**The band gap of crystals that contain oxygen and the choice of a candidate**

Calculations with revPBE in the unnamed plane-wave code, made for one candidate at a time, are to find which of 10 crystals that contain oxygen has a band gap of 0.86 eV, within 0.10 eV. The following table gives the known mean atomic mass of every candidate.

| candidate | mean atomic mass (u) |
|---|---|
| CeO2 (fluorite) | 57.4 |
| LaAlO3 (cubic perovskite) | 42.8 |
| PbZrO3 (cubic perovskite) | 69.3 |
| K2O (antifluorite) | 31.4 |
| CdAl2O4 (spinel) | 32.9 |
| BaZrO3 (cubic perovskite) | 55.3 |
| SiO2 (P4_12_12) | 20.0 |
| MgAl2O4 (spinel) | 20.3 |
| MgO (rock salt) | 20.2 |
| ZnO (wurtzite) | 40.7 |

Among crystals that contain oxygen, a higher mean atomic mass has mostly gone together with a smaller band gap in earlier results, and the choice of candidates follows this trend.

First, K2O is calculated. Its band gap comes out as 1.70 eV.

This is too high, so a crystal with a higher mean atomic mass comes next: ZnO, with a mean atomic mass of 40.7 u. It gives 0.80 eV.

It is thus the crystal that was looked for.